## Locating a wanted minimum direct gap among crystals that contain carbon

Calculations with HSEsol in the unnamed plane-wave code search 8 crystals that contain carbon for a minimum direct gap of 1.608 eV, within 0.090 eV, one candidate at a time. Before these calculations, the crystal structures had been relaxed with PBE. The table below lists the mean atomic mass of each candidate, which is already known.

```
candidate       mean atomic mass (u)
SiC (wurtzite)                 20.05
Si7SnC8 (R3m)                  25.71
CO2 (C222_1)                   14.67
SiC (R3m)                      20.05
Al2CO (P-6m2)                  20.49
SiC (P6_3mc)                   20.05
GeC7 (P-43m)                   19.59
TiSiC2 (Cm)                    24.99
```

Earlier results for crystals that contain carbon show that those with a higher mean atomic mass mostly have a smaller minimum direct gap, and this guides the choice of the next candidate. First in line is Al2CO, with a calculated minimum direct gap of 2.765 eV. Since the value is too high, the search moves to TiSiC2, whose mean atomic mass is higher at 24.99 u. Its result is 1.667 eV. This meets the target of 1.608 eV, so this crystal is the one sought.